Target: a strain normal to the plane of -1.34 % for CaCdPtSn (Amm2), within 0.30 %. The setting varied is biaxial strain in the (010) plane, and each run is carried out with PBEsol in VASP. Runs are possible at -3, -1.5, +1.5 and +3 % and at no other setting.

The search begins with a run at -1.5 %. The result is 1.30 %. At this point the result is too high. It is known that a crystal that is stretched in a plane usually gets thinner across it, so the search moves to +3 %, obtaining -2.88 %. The last two runs, joined by a straight line, point to about +1.3 %. Running at the nearest available setting, +1.5 %, gives -1.36 %. The result is close enough to -1.34 %, and the search stops here after three runs.